Selecting from crystals that contain zinc by their bulk moduli

Calculations with r2SCAN, carried out in the unnamed code for one candidate after another, are used to find which of 11 crystals that contain zinc has a bulk modulus of 176.59 GPa within 6.00 GPa. Values of the mean nearest-neighbour distance, known from earlier calculations, are available for all candidates and are gathered below.

| candidate | mean nearest-neighbour distance (Å) |
|---|---|
| ZnCdHgSe3 (P3m1) | 2.558 |
| Mg2Zn3CdO6 (R3) | 1.982 |
| ZrZnN2 (P3m1) | 2.035 |
| ZnCd5SeS5 (P31m) | 2.468 |
| ZnHg2S3 (Imm2) | 2.412 |
| ZnCo2Si (P4/mmm) | 2.371 |
| ZnCdSb4 (F222) | 2.778 |
| ZnWO3 (C2/m) | 1.931 |
| MgZnCdTe3 (P3m1) | 2.734 |
| Zn3CdTe2Se2 (Fmm2) | 2.546 |
| TiZnNi2 (Heusler) | 2.517 |

Within crystals that contain zinc, earlier results show the bulk modulus mostly falling as the mean nearest-neighbour distance rises, so that a larger mean nearest-neighbour distance points to a lower bulk modulus. This guides the selection.

The search starts with MgZnCdTe3. Its bulk modulus is 41.49 GPa. Below the target as it is, this result calls for a crystal with a smaller mean nearest-neighbour distance. The choice falls on ZrZnN2, with 2.035 Å, which gives 193.21 GPa. Above the target as it is, this result calls for a crystal with a larger mean nearest-neighbour distance. The choice falls on ZnCo2Si, with 2.371 Å, which gives 207.19 GPa. Contrary to the rule of thumb, ZnCo2Si lies further from the target than the previous candidate. The mean nearest-neighbour distance alone does not decide the outcome, and the search goes on. Being too high, the value points to a larger mean nearest-neighbour distance. Accordingly, TiZnNi2 (2.517 Å) is calculated next, giving 177.94 GPa. With this result inside the tolerance, the search among the crystals stops here.